# Finding the biaxial strain in the (110) plane that gives Al3AsP2 (I-4m2) a desired isotopically pure lattice thermal conductivity at 300 K

Suppose we need the isotopically pure lattice thermal conductivity at 300 K of Al3AsP2 (I-4m2) to be 43.00 W/(m K), within 0.08 W/(m K). Calculations with PET-OMat-S in UPET tell us which biaxial strain in the (110) plane achieves this. Calculations are available only at the following settings: -0.5, 0, +0.5 and +1 %.

The first run, at -0.5 %, gives 43.87 W/(m K).

Starting at the limit of the range, the first run gave too high a value. The remaining settings all lie on one side of it. Of these, +0.5 % comes next. Its run gives 43.01 W/(m K). With that, the target is met within the tolerance, and the search ends.